# Tuning the density of states near the Fermi level of TiH2 (fluorite) through the biaxial strain in the (110) plane

The task is to find the biaxial strain in the (110) plane at which TiH2 (fluorite) has a density of states near the Fermi level of 0.52 states/eV per atom. A deviation of 0.01 states/eV per atom is allowed. Each run uses r2SCAN in the unnamed code. The runs are limited to -2.25, -1.5, -0.75 and 0 %.

The first setting tried is 0 %. It yields 0.55 states/eV per atom. The first run used the setting at one end of the range, and its result was too high. Only settings on one side of it are left. The next run uses -1.5 %. It gives 0.43 states/eV per atom. One result at -1.5 % and one at 0 % enclose the target. The next setting, -0.75 %, lies between them. It gives 0.50 states/eV per atom. The settings -0.75 % and 0 % are neighbours. The target of 0.52 states/eV per atom lies between their results. Neither result is within the tolerance. The closer one is -0.75 %, with 0.50 states/eV per atom. A straight line between the two results reaches 0.52 states/eV per atom at about -0.45 %.

The next table collects the runs described so far. They are listed in the order they were made.

| strain (%) | DOS within 0.2 eV of the Fermi level (states/eV per atom) |
|---|---|
| 0 | 0.55 |
| -1.5 | 0.43 |
| -0.75 | 0.50 |